Question: at what biaxial strain in the (100) plane does the density of SiGe (C2/m) reach 3.696 g/cm³, within 0.007 g/cm³? I answered this with GFN1-xTB calculations in tblite 0.8.0. Only -1.5, -0.75, 0, +0.75 and +1.5 % can be run, and nothing in between.

Starting at 0 % gives 3.623 g/cm³.

The last value is too low, and stretching a crystal usually lowers its density. The next setting is therefore −0.75 %, with a result of 3.658 g/cm³.

The last two runs, joined by a straight line, reach the target at roughly −1.56 %. At −1.5 %, the nearest possible setting, the result is 3.692 g/cm³.

That is within the tolerance of the target, so the search stops here after three runs.